## Search among crystals of space group Pm for a given effective electron mass

Problem: which of 14 crystals of space group Pm has an effective electron mass of 0.256 mₑ, within 0.020 mₑ? The effective electron mass is calculated with r2SCAN in VASP, one candidate at a time.

Previous calculations provide the minimum direct gap of all candidates. They are collected in the following table.

| candidate | minimum direct gap (eV) |
|---|---|
| Si7SnC8 | 1.997 |
| HfZnAl2N4 | 2.961 |
| MgCdSn2O4 | 1.434 |
| ZnCdSeS | 1.403 |
| AlIn5As5P | 0.491 |
| Al2Ga2Sb3As | 0.523 |
| Zn2Hg2Se3S | 0.409 |
| ScGa3N4 | 2.627 |
| Sc3InO6 | 3.306 |
| ZnCd3SeS3 | 1.639 |
| Si4GeSnN8 | 3.405 |
| Nb2SbPO10 | 1.951 |
| Zn6TeSe3S2 | 1.473 |
| Mg4TeS3 | 2.707 |

Within crystals of space group Pm, earlier results show that candidates with a larger minimum direct gap mostly have a larger effective electron mass. The next candidate is chosen accordingly.

For AlIn5As5P, the first candidate, the calculated effective electron mass is 0.040 mₑ. The last result is too low, so the next candidate has a larger minimum direct gap: ZnCd3SeS3, with 1.639 eV. It gives 0.148 mₑ. Fitting a straight line to the last two results gives a minimum direct gap of roughly 2.787 eV. Of those left, Mg4TeS3 (2.707 eV) is nearest, and its value is 0.260 mₑ. The tolerance is met, and the search ends with this crystal.